This section records a search among 8 crystals that contain sodium for one with a band gap of 9.22 eV, with a tolerance of 0.20 eV. Candidates are calculated one after another with GLLB-SC using GPAW. Before these calculations, the crystal structures were relaxed with PBEsol.

The search is guided by the mean atomic mass, known for all candidates and given below.

\begin{tabular}{lr}
\hline
candidate & mean atomic mass (u) \\
\hline
NaTaN2 (R-3m) & 57.99 \\
NaNbO3 (Pnma) & 32.78 \\
NaN3 (C2/m) & 16.25 \\
NaTaO3 (Pnma) & 50.39 \\
Na4Br3Cl (Pm-3m) & 45.89 \\
Na2O (antifluorite) & 20.66 \\
CsNaPb2Br6 (P4/mmm) & 104.97 \\
NaAsF6 (R-3) & 26.49 \\
\hline
\end{tabular}

Earlier results for crystals that contain sodium show that those with a higher mean atomic mass mostly have a smaller band gap. This trend, which holds for crystals that contain sodium, guides the choice of candidates.

The search starts with CsNaPb2Br6, which gives 2.75 eV. The result is below the target, which points to a crystal with a lower mean atomic mass. NaAsF6, whose mean atomic mass is 26.49 u, gives 9.30 eV. Being within the tolerance, this crystal satisfies the search, and no further candidates are examined.